We searched for the pressure that brought the lattice parameter c of TiCoNiSi6 (P3m1) to 10.413 Å, within 0.009 Å, using PET-MAD-S 1.6 calculations in UPET 0.3.1. Runs could be carried out only at 0, 2.5, 5 and 7.5 GPa.

We started at 0 GPa, which gave 10.562 Å. The value at that point was too high. Since pressure usually shortens the lattice parameters, the next run used 2.5 GPa, which gave 10.467 Å. The last two runs, joined by a straight line, pointed to about 3.9 GPa. The next run was therefore made at 5 GPa, the nearest available setting, and gave 10.417 Å. That result was close enough to 10.413 Å, so the search stopped after three runs.

Each run described above appears in the table that follows, in the order in which it was carried out.

```
pressure (GPa),c (Å)
0,10.562
2.5,10.467
5,10.417
```